Let us find the pressure at which InAgMo2O8 (I-4) reaches a lattice parameter a of 5.106 Å, to within 0.009 Å. We try settings one at a time, calculating each with VASP at the PBE level. For this exercise, a calculation can be done at 0, 5, 10, 15 and 20 GPa, but not in between or beyond these values.

At 0 GPa, the first calculation gives 5.165 Å.

So far the result is too high. Here it helps that pressure usually shortens the lattice parameters. Following that, we move to 5 GPa, which gives 5.107 Å. That is close enough to the target of 5.106 Å, and we can stop.